Matching a set band gap among crystals of space group Immm

Target: a band gap of 0.848 eV, within 0.200 eV, among 11 crystals of space group Immm. Candidates are run one by one with HSE06@PBE in GPAW. The geometries come from an earlier relaxation with PBE. Known mean atomic masses of the candidates:

```
candidate  mean atomic mass (u)
Sr2PdO3                    54.9
Pb3Se2S                   135.3
Li2PdO2                    30.5
Lu2In3N5                   76.4
Ca3MgF8                    24.7
Si3SnO8                    27.6
Ag3BrCl2                   79.1
ZrGe2O6                    36.9
HfSiGe2O8                  40.0
LiC                         9.5
Al2BN3                     17.8
```

Earlier results for crystals of space group Immm show that those with a higher mean atomic mass mostly have a smaller band gap. This guides the choice here.

1. The search starts with HfSiGe2O8, which gives 3.770 eV.
2. The result exceeds the target, so the search moves to a higher mean atomic mass: Ag3BrCl2 (79.1 u) yields 2.159 eV.
3. Too high. Next comes Pb3Se2S, with a higher mean atomic mass of 135.3 u, giving 0.771 eV.

This crystal is the one looked for, found after three runs.